### Which value of the strain along [0001] under uniaxial stress brings ZrSn3S8 (R-3m) to the wanted minimum direct gap

My goal was a minimum direct gap of 0.703 eV for ZrSn3S8 (R-3m), within 0.005 eV, by adjusting the strain along [0001] under uniaxial stress. I did the calculations in the unnamed code at the PBE level. Any run I do has to be at one of -0.8, 0, +0.8 and +1.6 %, as no other settings are possible.

I started at 0 % and got 0.736 eV. The value was above the target. Since a single run doesn't show the direction, I made a second one at +0.8 %, which gave 0.705 eV. This is close enough to 0.703 eV, and the search ended with that run.